### The density of TiVCo2Si2 (Pmn2_1) as a function of biaxial strain in the (001) plane: locating a target value

Using r2SCAN in the unnamed plane-wave code, we search for the biaxial strain in the (001) plane at which the density of TiVCo2Si2 (Pmn2_1) equals 6.216 g/cm³, give or take 0.010 g/cm³. Calculations are available only at -1.5, -0.75, 0, +0.75 and +1.5 %, so the answer has to be one of these settings.

At 0 %, the starting point, the result is 6.162 g/cm³. Because stretching a crystal usually lowers its density and the current value is too low, the search moves to −1.5 %. The result there is 6.277 g/cm³. A straight line through the last two runs reaches the target at about −0.70 %. The nearest available setting is −0.75 %, which gives 6.220 g/cm³. This lies within the tolerance, so 6.216 g/cm³ counts as reached after three runs in total.